Runs with PBEsol in GPAW search for the share of Os replaced by Fe that brings the reflectance at 589 nm of In3Os (P4_2/mnm) to 47.7 %, within 0.3 %. At 0, 25, 50 and 100 % a run is possible, and at no other setting.

Starting at 100 % yields 52.4 %.

Already at an end of the range, the first run gave a value that is too high. That leaves settings on one side only. Next is 25 %, which gives 47.8 %. Here the search ends, since the result is within the tolerance.